In this search, the setting that changes is the strain along [1-100] under uniaxial stress, and the goal is a minimum direct gap of 0.52 eV for Al2InN3 (P3m1), within 0.01 eV. All runs use PBEsol+D3 in SIESTA 5.4.2. Before these calculations, each structure was relaxed with another method, PBEsol. The calculations can only be carried out at a fixed set of settings, namely -3, -2, -1 and 0 %.

A first calculation at 0 % yields 0.72 eV. The first run already used a setting at one end of the available range, and its result came out too high. That leaves only settings on one side to try, so the next run uses -1 %. It gives 0.65 eV. Drawing a straight line through the two most recent results points to about -2.9 %. We take the closest setting, -3 %, and get 0.52 eV. This result is within the tolerance, which brings the search to an end.